A target band gap of 2.90 eV, with a tolerance of 0.03 eV, is set for GaAlN2 (P3m1). The required biaxial strain in the (0001) plane is located by calculations with PBE+D3(BJ) in Quantum ESPRESSO 7.5. Structural relaxation had been carried out separately, with PBEsol, prior to these calculations. Runs are restricted to -3, -1.5, 0, +1.5 and +3 %.

A value of 3.00 eV results from the initial run at -3 %.

The first run was made at one end of the available settings, and its value was too high. Only settings on one side remain, so 0 % was run next. It gave 2.91 eV.

With this, 2.90 eV is reached within the tolerance, and no further setting is tried.